Locating a target band gap within crystals that contain iodine

The search concerns which of 11 crystals that contain iodine has a band gap of 3.9 eV to within 0.2 eV. Candidates are evaluated one by one using PBEsol in Quantum ESPRESSO 7.5. Below, the candidates are given with the formation energy known from earlier calculations.

| candidate | formation energy (eV/atom) |
|---|---|
| Cr2Hg4As3I3 (Pm) | 0.021 |
| Li2Ag2I2O (I4/mmm) | -0.840 |
| Mg3CdI2N2 (Cmm2) | -0.577 |
| Cs6RbKI4Br4 (C2/m) | -1.792 |
| CsRbPbI5Br (Imm2) | -1.048 |
| MgCuPI (Pmm2) | -0.284 |
| K3NaI4 (Pm-3m) | -1.557 |
| InI (Cmcm) | -0.601 |
| BaLi4Se2I2 (P4/mmm) | -1.373 |
| Rb4IBr3 (Pm-3m) | -1.801 |
| Au2I3 (R-3c) | -0.078 |

Candidates are selected on the basis that, for crystals that contain iodine, earlier results mostly link a higher formation energy with a smaller band gap.

The search begins with InI, for which a band gap of 0.9 eV is calculated. A lower formation energy is sought next because the value is too low, and Cs6RbKI4Br4, with a formation energy of -1.792 eV/atom, gives 3.8 eV. This result is within the tolerance, so this crystal was identified as the one sought.